## AsI3 (R-3): adjusting pressure to reach a set density

Task: find the pressure at which the density of AsI3 (R-3) reaches 5.1 g/cm³, within 0.1 g/cm³. Calculations with rev-vdW-DF2 in VASP answer this. At 0, 0.5, 1 and 1.5 GPa a run is possible, and at no other setting.

Run one: 1 GPa, giving 5.4 g/cm³. Because pressure raises the density, a value that is too high calls for a move toward 0.5 GPa. There the result is 5.3 g/cm³. Going the same way, the search continues at 0 GPa. Result: 5.1 g/cm³. Here the search ends, since the result is within the tolerance.

For reference, the runs in the order they were carried out:

| pressure (GPa) | density (g/cm³) |
|---|---|
| 1 | 5.4 |
| 0.5 | 5.3 |
| 0 | 5.1 |